Setting the volume per atom of Cu3Pd (Cu3Au type) by varying the biaxial strain in the (001) plane

At which biaxial strain in the (001) plane does the volume per atom of Cu3Pd (Cu3Au type) come to 12.48 Å³, within 0.01 Å³? This question is answered here with optB86b-vdW calculations in VASP. Only the settings -0.8, 0, +0.8 and +1.6 % were available for the runs.

Starting at 0 %, the calculation returns 12.54 Å³.

Physics gives a clear hint here: stretching a crystal usually gives it more volume. With the value too high, the next setting to try was −0.8 %, and it produced 12.47 Å³.

As this falls within the allowed deviation from 12.48 Å³, the search stopped here, having taken two runs in total.